Let us find, among 11 films with (110) faces that contain germanium, one whose work function is 2.4 eV within 0.1 eV. We calculate the candidates one by one with PBE in GPAW 26.7.0. The table below lists the mean nearest-neighbour distance of each candidate, known from earlier calculations.

| candidate | crystal structure | film | mean nearest-neighbour distance (Å) |
|---|---|---|---|
| TiNbGe4(110) | F222 | 8.7 Å | 2.608 |
| W2Si3Ge(110) | P4mm | 6.9 Å | 2.534 |
| LiMgAgGe(110) | – | 9 Å, Mg at the surface | 2.726 |
| W2Si2GeSn(110) | – | 9 Å, Sn at the surface | 2.614 |
| NiPdSiGe(110) | Pmm2 | 4.7 Å | 2.368 |
| WMoSi2Ge2(110) | P4mm | 7.0 Å | 2.564 |
| WSiGe(110) | I4mm | 4.6 Å | 2.541 |
| LiGe(110) | I4_1/a | 7.0 Å | 2.645 |
| Pd2SiGe(110) | P4/mmm | 4.3 Å | 2.543 |
| NiSiGe(110) | half-Heusler | 4.0 Å | 2.342 |
| Sr2Ge(110) | Pnma | 4.4 Å | 3.120 |

Among films with (110) faces that contain germanium, a larger mean nearest-neighbour distance has mostly gone with a smaller work function in earlier results, which tells us where to look. First up is W2Si2GeSn(110), with a result of 4.4 eV. Too high a result points to a larger mean nearest-neighbour distance, and Sr2Ge(110), at 3.120 Å, is calculated next, yielding 2.4 eV. So this crystal is the one we were looking for.